# Screening crystals that contain tin by mean nearest-neighbour distance

Among 13 crystals that contain tin I want to find one with a mean nearest-neighbour distance of 2.1889 Å, within 0.0200 Å. The mean nearest-neighbour distance is computed with PW91 in GPAW for one candidate after another.

The table below lists the mean atomic mass of each candidate, which is already known.

| candidate | mean atomic mass (u) |
|---|---|
| SrCaSn2O6 (P4/mmm) | 46.11 |
| Li2AuSn (F-43m) | 82.39 |
| SnP (rock salt) | 74.84 |
| Si2Sn (I4/mmm) | 58.29 |
| Ge3Sn (P3m1) | 84.15 |
| InCu6Sn (P4/mmm) | 76.85 |
| CaSnO3 (cubic perovskite) | 41.36 |
| SrSnO3 (cubic perovskite) | 50.87 |
| Si3Sn (R3m) | 50.74 |
| Si2SnPb5 (P3m1) | 151.36 |
| Cs2SnCl6 (Fm-3m) | 66.36 |
| TiNiSn (half-Heusler) | 75.09 |
| CuSn (NiAs type) | 91.13 |

Within crystals that contain tin, earlier results point to a trend: the mean atomic mass and the mean nearest-neighbour distance mostly increase together. I choose the next candidate with this in mind.

Starting with Ge3Sn, I get 2.5635 Å. Since the value lies above the target, I choose a crystal with a lower mean atomic mass. This is CaSnO3 (41.36 u), which gives 2.1926 Å. That meets the target 2.1889 Å within the tolerance, so the search ends with this crystal.